Using rMS-RPBEl in VASP 6.6.1, we look for the strain along [111] under uniaxial stress at which TiPtGe (half-Heusler) has a density of 9.935 g/cm³, give or take 0.007 g/cm³. Runs are limited to -1, 0, +1 and +2 %, and no other setting can be chosen.

Our first setting is -1 %. The result is 9.975 g/cm³.

The current value is too high. Since stretching a crystal usually lowers its density, the next setting has to lie on the side that corrects this, which is +1 %. It gives 9.890 g/cm³.

A linear estimate based on the last two runs points to about -0.1 %. At 0 %, the closest setting available, we obtain 9.933 g/cm³.

Since this is close enough to 9.935 g/cm³, within the tolerance, no further runs are needed. The search took three runs in total.